**Tuning the volume per atom of Cd4TeSeS2 (Pmm2) through the pressure**

The task is to find the pressure at which Cd4TeSeS2 (Pmm2) has a volume per atom of 22.9 Å³, within 0.1 Å³. Calculations with rev-vdW-DF2, run in VASP, provide the answer. The available runs cover 0, 1.5, 3 and 4.5 GPa and nothing in between.

The search opens at 0 GPa, where the result is 24.7 Å³. It is known that pressure lowers the volume per atom. With the current value too high, the search moves to 3 GPa and obtains 22.9 Å³. With the target reached within the tolerance, no further runs are needed. In total the search took two runs.